Choosing from crystals that contain gallium on the basis of formation energy

Which of 8 crystals that contain gallium has a formation energy of -0.3291 eV/atom, within 0.0700 eV/atom? The formation energy is calculated for one candidate at a time with r2SCAN in the unnamed plane-wave code. The table below lists the mean nearest-neighbour distance for each candidate, taken from earlier calculations.

```
candidate	mean nearest-neighbour distance (Å)
LuGaO3 (C2/m)	1.907
GaInCu2O4 (C2/m)	1.896
YAl3Ga2N6 (Cm)	1.929
Al4GaAs5 (Cm)	2.457
Al3Ga3AsP5 (Cm)	2.372
GaSi3 (Fm-3m)	2.705
Ga2SiGeO7 (Cm)	1.710
Al2GaInO6 (P-6m2)	1.970
```

Within crystals that contain gallium, earlier work shows that a higher formation energy is mostly found together with a larger mean nearest-neighbour distance, and candidates are chosen accordingly. The first calculation, for Al2GaInO6, yields -2.2340 eV/atom. The value lies below the target, so GaSi3, whose mean nearest-neighbour distance of 2.705 Å is larger, is calculated next, giving 0.6522 eV/atom. Drawing a straight line through the two latest results gives a mean nearest-neighbour distance of roughly 2.455 Å. Al4GaAs5, with 2.457 Å, is nearest among those remaining and returns -0.5963 eV/atom. The mean nearest-neighbour distance of the wanted crystal should lie between 2.457 Å and 2.705 Å, on the evidence of the results so far and the rule behind the search. No untried candidate is to be found there, so the search stopped after three runs. The nearest result was -0.5963 eV/atom, for Al4GaAs5.